**Searching crystals of space group Amm2 for a target density**

Using PBEsol in GPAW, the density is calculated candidate by candidate until one of the 12 crystals of space group Amm2 comes within 0.5 g/cm³ of 14.8 g/cm³.

Known values of mean atomic mass for all candidates are listed here.

| candidate | mean atomic mass (u) |
|---|---|
| NaAuCl2 | 72.72 |
| CdCu3S4 | 53.91 |
| Li4SiGeP4 | 25.24 |
| CoPt5Si2Ge | 129.24 |
| NiWSi | 90.21 |
| ZrTi3Si8 | 38.29 |
| YTaPt2 | 165.00 |
| Ca2SnSb | 80.16 |
| VWSi3Ge | 65.28 |
| Si5Sn3 | 62.07 |
| ZnCu5BiAsP2 | 72.90 |
| Al4SbP3 | 40.33 |

Among crystals of space group Amm2, a higher mean atomic mass has mostly gone with a higher density in earlier results, and the search uses this as a guide.

A first calculation for ZnCu5BiAsP2 yields a density of 7.7 g/cm³. The result falls short of the target. Moving to a higher mean atomic mass, the next candidate is CoPt5Si2Ge (129.24 u), which gives 15.1 g/cm³. That makes it the crystal sought, and the search stops after two runs.